A lattice parameter c of 16.8298 Å, within 0.0400 Å, was sought for BaSnO3 (R-3) by varying the pressure. All runs were performed with rigid-ion Morse in LAMMPS. The settings available for the runs are limited to 0, 5, 10 and 15 GPa.

The search was begun at 0 GPa, where 17.6892 Å was obtained. Because pressure usually shortens the lattice parameters, a value that is too high indicates on which side the next setting should lie. Accordingly, 10 GPa was tried, with a result of 17.0516 Å. A linear estimate from the last two runs places the target near 13.5 GPa. The run was made at 15 GPa, the closest setting available, and gave 16.8193 Å. As this falls within the tolerance, no further settings were examined.